The aim is the biaxial strain in the (0001) plane that brings the mean nearest-neighbour distance of MnFe2 (P-3m1) to 2.359 Å, within 0.003 Å. Calculations with PBEsol in the unnamed plane-wave code answer this. Computations were restricted to -3, -2, -1 and 0 %.

A first run at −1 % gives 2.380 Å.

The result is too high. It is known that stretching a crystal usually moves its atoms apart, which points to −3 %. The run at −3 % gives 2.341 Å.

From a straight line through the last two results, the target lies at about −2.1 %. We run at −2 %, the nearest setting available, and obtain 2.360 Å.

The target is met at −2 %, with 2.360 Å, after three runs.